Which of 9 crystals of space group Fm-3m that contain chlorine has a density of 2.57 g/cm³, within 0.04 g/cm³? The density was calculated for one candidate at a time with PBE in CP2K. The table below lists the mean atomic mass of each candidate, which is already known.

```
candidate   mean atomic mass (u)
Cs2WCl6                    73.60
Cs2ScAgCl6                 63.13
Rb2HfCl6                   62.46
Rb2ZrCl6                   52.76
K2ReCl6                    53.01
Rb2TiCl6                   47.94
TiNbCl6                    44.18
Na3YCl6                    37.06
K2WCl6                     52.75
```

The selection is guided by earlier results for crystals of space group Fm-3m that contain chlorine: in these, a higher mean atomic mass mostly goes with a higher density. The search begins with Rb2HfCl6, which gives 3.35 g/cm³. The value lies above the target. TiNbCl6, whose mean atomic mass is lower at 44.18 u, is therefore calculated next and gives 2.59 g/cm³. Since the value is within the tolerance, this crystal is identified as the one sought, and no further candidates need to be examined.